At which biaxial strain in the (010) plane does the in-plane stress of Al2Ga3InN6 (Cm) reach -10.489 GPa, within 1.000 GPa? Calculations with PET-OMat-S in UPET answer this. Calculations are available only at the following settings: -3, -1.5, +1.5 and +3 %.

Starting at -1.5 %, the run gives -5.267 GPa. The value so far is too high. Since more stretching needs more tensile stress, the next run moves to -3 %, which gives -10.371 GPa. The result is close enough to the target of -10.489 GPa, and the search stops here.